# A search of tin-doped crystals for a given substitution energy

Task: find which of 11 tin-doped crystals has a substitution energy of 1.3 eV, within 0.1 eV. Substitution energy is calculated one candidate at a time with SevenNet-0 in SevenNet 0.13.0. For each candidate, the distance to the site's neighbours is available from earlier calculations. The values are as follows.

| candidate | crystal structure | defect | mean distance to neighbours (Å) |
|---|---|---|---|
| AlCuSe2 | I-42d | Sn-doped, cell of 32 atoms | 2.58 |
| Li6BiSb | R-3m | Sn-doped, −0.5% biaxial strain in the (0001) plane, cell of 32 atoms | 2.84 |
| CaAlSi | P-6m2 | Sn-doped, cell of 24 atoms | 2.60 |
| AlGa2As3 | I-4m2 | Sn-doped, −1.2% biaxial strain in the (001) plane, cell of 30 atoms | 2.63 |
| Zr2InC | P6_3/mmc | Sn-doped, cell of 32 atoms | 3.27 |
| GaRu3 | P6_3/mmc | Sn-doped, cell of 24 atoms | 2.77 |
| Al5SbAs4 | I-4 | Sn-doped, cell of 40 atoms | 2.62 |
| TaAs | I4_1md | Sn-doped, cell of 36 atoms | 2.77 |
| Al2SiO5 | Pnma | Sn-doped, cell of 32 atoms | 2.03 |
| K2NaInP2 | C2/c | Sn-doped, cell of 24 atoms | 2.65 |
| CoSi2 | fluorite | Sn-doped, cell of 24 atoms | 2.43 |

The choice is guided by earlier results for tin-doped crystals: where the distance to the site's neighbours is larger, the substitution energy is mostly lower.

Sn-doped K2NaInP2 is calculated first and gives 0.2 eV. The result is below target. Next is Sn-doped CoSi2, with a smaller distance to the site's neighbours of 2.43 Å, giving 1.3 eV. This is close enough to 1.3 eV. The crystal sought has been found after two runs.